Among 10 crystals of space group Cm that contain phosphorus, we look for one whose volume per atom lies within 0.4 Å³ of 18.3 Å³. The calculations use the unnamed code at the PBEsol level, one candidate at a time.

For all candidates, the mean atomic mass is available in advance:

```
candidate     mean atomic mass (u)
Ga5AsP4                       54.7
Ga6Sb4AsP                     84.3
Al2In2PN3                     44.6
B4SbAsP2                      37.7
AlGa3AsP3                     50.5
Al2B4Sb2As3P                  49.7
Al2In4Sb3P3                   81.0
AlGa2In3P6                    58.1
Al3Ga3AsP5                    43.3
Al3GaAsP3                     39.8
```

Among crystals of space group Cm that contain phosphorus, a higher mean atomic mass has mostly gone with a larger volume per atom in earlier results. The search uses this to decide which candidate to try.

The first candidate is AlGa2In3P6, with a calculated volume per atom of 22.7 Å³. Too high. The next choice is Al3GaAsP3, whose mean atomic mass of 39.8 u is lower, and it yields 20.9 Å³. The result lies above the target. We therefore move to a lower mean atomic mass and try B4SbAsP2 (37.7 u), which gives 13.5 Å³. The search ends here without a match. On the basis of the results so far and the rule guiding the search, the wanted crystal should have a mean atomic mass between 37.7 u and 39.8 u, but none of the candidates not yet calculated falls in that range. The closest result was that of Al3GaAsP3, at 20.9 Å³.